The aim is to find the share of S replaced by P that brings the lattice parameter a of TaAgS3 (Cmcm) to 3.3673 Å within 0.0030 Å. We calculate this with PBE in the unnamed plane-wave code. We compute this quantity only at 0, 5.56, 8.33 and 16.67 %.

At 0 %, the calculation yields 3.3927 Å.

The search starts at one end of the range, where the value turns out too high. The remaining settings all lie on one side, and the run with 8.33 % returns 3.3659 Å.

This result lies within the tolerance, and the search ends.

Between the runs, an interpolation gives exactly 3.3673 Å at roughly 7.89 %.